The question considered here is which of 12 crystals of three elements has a density of 6.921 g/cm³, within 0.100 g/cm³. The density is calculated for one candidate at a time with rev-vdW-DF2 in VASP 6.6.1. Known in advance for all candidates is the mean atomic mass, as listed here:

| candidate | structure | mean atomic mass (u) |
|---|---|---|
| NiCuO4 | Amm2 | 31.0 |
| GeSb4Se4 | P-3m1 | 97.3 |
| TaW3Se8 | Imm2 | 113.7 |
| MoTeS | P3m1 | 85.2 |
| RuSnN2 | R3m | 61.9 |
| ReNCl4 | I4 | 57.0 |
| Cd4TeSe3 | P4/mmm | 101.8 |
| SnPbSe2 | Pmn2_1 | 121.0 |
| WMoS4 | Cc | 68.0 |
| AlB5N6 | Pm | 13.8 |
| PtSbS3 | C2/m | 82.6 |
| Ge4Te3Se | Pmc2_1 | 94.0 |

For crystals of three elements, previous results indicate that the density is mostly higher where the mean atomic mass is higher. The choice of the next candidate is based on this trend.

WMoS4 is calculated first and gives 6.317 g/cm³. As the result falls short of the target, the next candidate should have a higher mean atomic mass. PtSbS3, with 82.6 u, gives 6.529 g/cm³. A straight line through the preceding two results points to a mean atomic mass of about 109.6 u. The candidate nearest this value is TaW3Se8 (113.7 u), for which 9.036 g/cm³ is obtained. On a linear estimate from the two most recent results, the target corresponds to a mean atomic mass near 87.5 u. The closest remaining candidate is MoTeS, at 85.2 u. Its result is 6.633 g/cm³. Drawing a straight line through the last two points, one expects the target at a mean atomic mass of roughly 88.6 u. Ge4Te3Se, with 94.0 u, lies nearest to this and yields 5.899 g/cm³. The outcome for Ge4Te3Se departs from what the mean atomic mass would suggest, moving away from the target. With this in mind, the search is continued. Since the value is too low, Cd4TeSe3 is calculated next, its mean atomic mass (101.8 u) being higher. The result is 6.904 g/cm³. Its value lies within the tolerance, and this crystal is accordingly the one that was sought. The search required six runs.